## A survey of crystals that contain molybdenum in search of a wanted Debye temperature

The task is to pick, from 13 crystals that contain molybdenum, a crystal with a Debye temperature of 275 K within 9 K. We calculate the Debye temperature with SevenNet-l3i5 in SevenNet, one candidate at a time.

We already know the mean atomic mass of every candidate, as the table below shows.

```
candidate          mean atomic mass (u)
W2Mo5 (C2/m)                     121.06
NbMoN (P3m1)                      67.62
TaWMoAsP2 (Cm)                    99.60
WMoN2 (Pmma)                      76.95
TiMoCN (P4/mmm)                   42.46
MoTeBr (F-43m)                   101.15
MoN (wurtzite)                    54.98
WMoC (I-4m2)                      97.27
HfMoSiC (R3m)                     78.63
Hf3CrMo2N6 (P3m1)                 71.95
WMoN2 (P3m1)                      76.95
WMo3Si8 (C2/m)                    58.03
Zr2MoN3 (Immm)                    53.40
```

In earlier results for crystals that contain molybdenum, the mean atomic mass and the Debye temperature mostly move in opposite directions, those with a higher mean atomic mass having a lower Debye temperature. We follow this trend in choosing.

The first candidate is WMoN2 (Pmma), and its Debye temperature comes out as 499 K. Being above the target, this points to a higher mean atomic mass, so we try W2Mo5 at 121.06 u. It yields 281 K. This crystal is the one we were looking for, found after two runs.